Looking for the strain along [110] under uniaxial stress that gives TaAl3 (I4/mmm) the wanted transverse strain

Task: tune the strain along [110] under uniaxial stress until TaAl3 (I4/mmm) has a transverse strain of -0.333 %, within 0.030 %. All runs are PET-OMat-S in UPET. The available settings are limited to -2, -1, +1 and +2 %, and the answer must be sought among these.

Run 1 at +1 % gives -0.165 %.

With the value too high and knowing that a crystal that is stretched in one direction usually shrinks across it, we step over to +2 %. That run gives -0.329 %. That is within the tolerance, so the search stops here after two runs.